Out of 10 crystals of space group I4/mmm, which one has a c-axis phonon-limited resistivity at 300 K of 8.8 μΩ cm (within 0.9 μΩ cm)? To find out, we calculated the c-axis phonon-limited resistivity at 300 K for the candidates one after the other, using PBEsol in the unnamed plane-wave code. From earlier calculations we already know the Drude plasma energy for every candidate. These values are shown here:

| candidate | Drude plasma energy (eV) |
|---|---|
| MgZr3 | 2.50 |
| YAu2 | 4.86 |
| V2Sn | 3.91 |
| CuAg3 | 8.93 |
| WSi2 | 2.77 |
| Ta2Mo3 | 7.24 |
| HfTi2C3 | 2.86 |
| NiCu2 | 6.28 |
| LaRu2Ge2 | 4.13 |
| ZrTa2C3 | 6.68 |

To pick candidates, we used a trend from earlier results for crystals of space group I4/mmm. There, a higher Drude plasma energy mostly comes with a lower c-axis phonon-limited resistivity at 300 K. We started with NiCu2, which gives 3.0 μΩ cm. The result is too low. YAu2, with a Drude plasma energy of 4.86 eV, is a candidate with a lower Drude plasma energy, and it gives 9.0 μΩ cm. This crystal fits the target of 8.8 μΩ cm, and the search ends after two runs.